# Screening of crystals of three elements for a given band gap

Calculations with HSE06@PBE in GPAW are made for one candidate at a time to find which of 12 crystals of three elements has a band gap of 1.6 eV to within 0.2 eV. Structures used here come from an earlier relaxation with PBEsol.

The table below gives the mean atomic mass of every candidate, known in advance.

| candidate | mean atomic mass (u) |
|---|---|
| Ba2ZnO3 (C2/c) | 64.7 |
| BPO4 (I-4) | 17.6 |
| YAlO3 (Pnma) | 32.8 |
| Na4H3I (Pm-3m) | 27.7 |
| Na3BrCl2 (P-3m1) | 36.6 |
| MgNb2O6 (Pbcn) | 34.0 |
| SrHfO3 (Amm2) | 62.8 |
| Si3SnO8 (C2/m) | 27.6 |
| Al5In3P8 (Cm) | 45.4 |
| Y3TaO7 (Cmme) | 50.9 |
| MgHgS2 (R3m) | 72.3 |
| Al2In3As5 (Imm2) | 77.3 |

Among crystals of three elements, a higher mean atomic mass has mostly gone with a smaller band gap in earlier results, and the search uses this to choose the next candidate. Starting with MgNb2O6, the calculated band gap is 5.6 eV. Too high. Moving to a higher mean atomic mass, Ba2ZnO3 (64.7 u) is calculated and yields 4.7 eV. The value exceeds the target. Next is Al2In3As5, which has a higher mean atomic mass (77.3 u). Result: 1.1 eV. A straight line through the last two results puts the target at a mean atomic mass of about 75.5 u. Of the remaining candidates, MgHgS2 (72.3 u) is nearest. It gives 1.7 eV. The value agrees with 1.6 eV within tolerance, which identifies this crystal as the one being searched for.